I wanted to find the biaxial strain in its plane at which MoTeS (single layer) has a minimum direct gap of 1.30 eV (tolerance 0.02 eV), so I ran VASP 6.6.1 with PBE at several settings. Runs are possible only at -2, -1, 0, +1 and +2 %.

I started at 0 % and got 1.41 eV. The value was above the target. Since a single run doesn't show the direction, I made a second one at -2 %, which gave 1.57 eV. A linear estimate from the two latest runs gives about +1.4 %. The nearest available setting is +1 %, and there the result was 1.31 eV. Close enough to the target, so I stopped here.